Which of 14 crystals of three elements has a Young's modulus of 310.43 GPa, within 10.00 GPa? The Young's modulus is calculated for one candidate at a time with PET-OMAD-S+D3(BJ) in UPET 0.3.1.

For each candidate, the mean nearest-neighbour distance has already been calculated. These values are as follows.

| candidate | structure | mean nearest-neighbour distance (Å) |
|---|---|---|
| ZnCd2Se3 | Imm2 | 2.4802 |
| Ga4InSb5 | I-4m2 | 2.6351 |
| Y5InN6 | C2/m | 2.3743 |
| Si7SnC8 | R3m | 1.8847 |
| Zr3Si3N8 | P-6 | 1.8231 |
| Si4SnC5 | P3m1 | 1.8963 |
| GaInAs2 | Pmn2_1 | 2.4684 |
| Mg4CdS5 | I-4m2 | 2.4288 |
| SiSnC2 | P6_3mc | 1.9436 |
| YSc6N7 | R-3m | 2.2356 |
| AlB3P4 | P-4m2 | 2.0090 |
| AlGa3P4 | P-43m | 2.3364 |
| As2Te2S | R3m | 2.7007 |
| Cd4SeS3 | P3m1 | 2.5120 |

Earlier results for crystals of three elements show that those with a larger mean nearest-neighbour distance mostly have a lower Young's modulus. This relation guides the choice of the next candidate.

The first candidate is ZnCd2Se3, with a Young's modulus of 48.41 GPa. The last value being too low, Si4SnC5 follows, with a smaller mean nearest-neighbour distance of 1.8963 Å. It returns 357.34 GPa. The straight line through the two most recent results reaches the target near a mean nearest-neighbour distance of 1.9850 Å. AlB3P4, with 2.0090 Å, is the closest candidate left. Its result is 214.36 GPa. From the last two results, a straight line indicates a mean nearest-neighbour distance of roughly 1.9333 Å. SiSnC2, whose mean nearest-neighbour distance of 1.9436 Å is nearest among those left, gives 252.46 GPa. Result: no crystal found. Judging by the results so far and the rule that guided the search, the mean nearest-neighbour distance of the sought crystal is expected to lie between 1.8963 Å and 1.9436 Å. No untried candidate lies in this interval. The closest result was 357.34 GPa, for Si4SnC5.